# Among crystals of space group R32: a crystal with a target band gap

For 13 crystals of space group R32, a band gap of 0.71 eV is sought, within 0.10 eV. One candidate at a time is calculated, using PBEsol in VASP. Earlier calculations give the following values of formation energy for the candidates.

```
candidate   formation energy (eV/atom)
CaSc2ZrO6                      -3.3510
CrWMoN3                        -0.5512
LaScIn2O6                      -2.4584
CaHfCo2O6                      -2.1394
Hf2TiN3                        -1.5762
Mg6P3Br2Cl                     -0.8259
BaSc2ZrO6                      -3.2774
VFeO3                          -1.8513
SrSc2ZrO6                      -3.3317
ZrCdO3                         -2.4925
Nb3W5                           0.0757
Ta2CuAgO6                      -2.0493
Na2NbNO6                       -1.4280
```

For crystals of space group R32, earlier results indicate that a higher formation energy mostly goes with a smaller band gap. The candidates are chosen with this in mind.

First, BaSc2ZrO6 is calculated. The result is 3.03 eV. Too high a value is found. Next comes Hf2TiN3, whose formation energy is higher, at -1.5762 eV/atom. The result is 0.00 eV. By a linear estimate, a formation energy of about -1.9748 eV/atom is needed. The closest remaining candidate is Ta2CuAgO6 (-2.0493 eV/atom). The result is 0.77 eV. This is the crystal that was looked for, and the search ends.